Share of Sn replaced by Si as a control on the lattice parameter c of Sn4Se7S (C2)

The aim is to find the share of Sn replaced by Si at which Sn4Se7S (C2) attains a lattice parameter c of 11.4299 Å, to within 0.0600 Å. Calculations with r2SCAN in VASP 6.6.1 provide the answer. Runs are available at 0, 25, 50, 75 and 100 % and at no other settings.

The first run, at 100 %, gives 10.8479 Å. The initial run, at the extreme setting, undershoots. Since nothing lies further out, the search continues inward with 75 %, which returns 11.1632 Å. The two most recent runs define a straight line that meets the target at about 54 %. The run at 50 %, the nearest available setting, gives 11.4131 Å. This meets the target of 11.4299 Å within the tolerance, so no further runs are needed.

For reference, the table below gives the full sequence of runs described so far.

| share replaced (%) | c (Å) |
|---|---|
| 100 | 10.8479 |
| 75 | 11.1632 |
| 50 | 11.4131 |